Our goal here is a transverse strain of 0.209 % for ZnTe (P6_3mc), within 0.020 %. We vary the strain along [0001] under uniaxial stress and calculate each setting with PET-MAD-S 1.6 in UPET 0.3.1. The runs are limited to -1, -0.5, +0.5 and +1 %, and nothing in between.

We begin with -0.5 %, which gives 0.092 %. Right now we are too low. Here the physics helps: a crystal that is stretched in one direction usually shrinks across it. That points us to -1 %, which gives 0.205 %. We are within the tolerance now, so we can stop. In total it takes two runs.